## Shear strain between [001] and [110] as a handle on the band gap of SiO2 (rutile)

For SiO2 (rutile), we want the shear strain between [001] and [110] that gives a band gap of 4.934 eV within 0.005 eV. Calculations with PBE in VASP 6.6.1 settle this. We can run the calculations at 0, +2.25, +4.5 and +6.75 %, and at no other settings.

Our first run is at 0 %. It yields 5.028 eV. Starting from an extreme setting gave a value that is too high. That leaves settings on one side only, and the next run, with +4.5 %, gives 4.984 eV. Still short of the target, so we move on to +6.75 %, which gives 4.931 eV. This meets the target of 4.934 eV within the tolerance, so no further runs are needed. In total the search took three runs.